## Searching over biaxial strain in the (001) plane for a target mean nearest-neighbour distance in HfO2 (Pnma)

The task is to find the biaxial strain in the (001) plane at which HfO2 (Pnma) has a mean nearest-neighbour distance of 2.1433 Å. A result within 0.0010 Å counts. We use r2SCAN+SOC in the unnamed code. The available settings are -2.4, -1.2, 0, +1.2 and +2.4 %. No values in between can be computed here.

We begin with a run at 0 %. It returns 2.1368 Å. That is too low. One run does not tell us which way to go. So we make a second run, at +2.4 %. It gives 2.1178 Å.

Draw a straight line through the last two runs. It reaches the target at about -0.8 %. The nearest available setting is -1.2 %. It gives 2.1401 Å. We are closer, yet not there. Going further, to -2.4 %, we get 2.1431 Å. The result lies within the tolerance. The search is over after four runs.

Here is the full list of runs. The order is the order of calculation.

```
strain (%)	mean nearest-neighbour distance (Å)
0	2.1368
2.4	2.1178
-1.2	2.1401
-2.4	2.1431
```